Problem: which of 15 films with (11-20) faces has an ionisation energy of 5.7 eV, to within 0.1 eV? We calculate the ionisation energy with PBEsol in SIESTA, one candidate at a time. We did not relax the structures again, since they had already been relaxed with PBE.

The band gap of every candidate is already known from previous calculations. The values are collected here:

| candidate | crystal structure | film | band gap (eV) |
|---|---|---|---|
| YAlO3(11-20) | R-3c | 8.0 Å | 3.876 |
| CdHgAsI(11-20) | R3m | 6.9 Å | 1.592 |
| Al5P3N2(11-20) | R3m | 3.6 Å | 1.960 |
| Ga3AlN4(11-20) | P3m1 | 4.8 Å | 1.371 |
| Ge2Sn(11-20) | P3m1 | 6.4 Å, H-capped | 0.991 |
| Ga4InSb5(11-20) | R3m | 6.7 Å | 0.226 |
| Al3B2As3P2(11-20) | R3m | 7.5 Å | 0.812 |
| RbLuSO(11-20) | R3m | 7.4 Å | 2.474 |
| ZnAlInO4(11-20) | R3m | 6.6 Å | 1.732 |
| GaInAsP(11-20) | R3m | 8.3 Å | 1.280 |
| CdSnS3(11-20) | R-3 | 6.6 Å | 1.527 |
| GeSn2Te2Se(11-20) | P3m1 | 6.5 Å | 0.606 |
| MgZrO3(11-20) | R3c | 10.7 Å | 3.752 |
| BeTe(11-20) | wurtzite | 8.0 Å | 2.517 |
| Ga4As3P(11-20) | R3m | 6.0 Å | 0.358 |

For films with (11-20) faces, earlier results suggest a simple rule: a larger band gap usually means a higher ionisation energy. We let this rule steer the search.

The first candidate is RbLuSO(11-20), and its ionisation energy comes out as 4.0 eV. As the value falls short of the target, the next candidate is chosen with a larger band gap. This is YAlO3(11-20) (3.876 eV), which yields 6.4 eV. A linear estimate from the last two points suggests a band gap near 3.467 eV. The closest remaining candidate is MgZrO3(11-20), at 3.752 eV, which gives 6.4 eV. That is too high, so the next candidate has a smaller band gap: BeTe(11-20), with 2.517 eV. It gives 5.7 eV. That makes it the crystal we set out to find.